Target effective electron mass in crystals that contain barium

Search among 14 crystals that contain barium for an effective electron mass of 0.576 mₑ (tolerance 0.020 mₑ). Each candidate run separately, PBEsol in VASP. From earlier calculations, minimum direct gap is already available for each candidate:

```
candidate          structure  minimum direct gap (eV)
BaSrZr2O6              Fm-3m                      3.2
Ba3GeTe4               Pm-3m                      1.0
BaGeH2O4               I-42d                      4.4
Ba3HfTiO7               I4mm                      2.0
Ba3HfSn2O9            P4/mmm                      1.9
Ba3GeO4                Pm-3m                      1.5
BaSn2PbO6               Imm2                      1.8
BaLiH3      cubic perovskite                      2.5
BaZr2PbO6                 Cm                      3.8
BaCaBr2F2                R3m                      4.7
BaZr2PbO6               I4mm                      3.3
Ba2YInSe5             Cmc2_1                      1.1
BaAg2GeS4              I-42m                      1.0
BaH2                    Pnma                      3.2
```

The choice of candidates relies on earlier results for crystals that contain barium, in which a larger minimum direct gap has mostly come with a larger effective electron mass.

The first candidate, Ba3GeTe4, gives 0.150 mₑ. Below target, so larger minimum direct gap next: BaZr2PbO6 (Cm), minimum direct gap 3.8 eV, gives 0.673 mₑ. A line through the last two points gives minimum direct gap near 3.3 eV. BaZr2PbO6 (I4mm), at 3.3 eV, is nearest. Result 0.575 mₑ. That meets the target of 0.576 mₑ, so this crystal is the one looked for. Stopped after three runs.